## ReMoS4 (single layer): determination of the biaxial strain in its plane that yields a specified film height

At which biaxial strain in its plane does ReMoS4 (single layer) attain a film height of 3.367 Å, within 0.010 Å? The question was addressed by a series of PBE calculations in GPAW. The runs are restricted to the settings -2.4, -1.2, 0, +1.2 and +2.4 %.

The search was started at 0 %, where a value of 3.277 Å was obtained. A value below the target was obtained, and one run alone gives no direction, so −1.2 % was tried next, with the result 3.324 Å.

A straight line through the last two runs reaches the target at about −2.3 %. The nearest available setting, −2.4 %, gave 3.364 Å. With this result inside the tolerance, the search was concluded after three runs.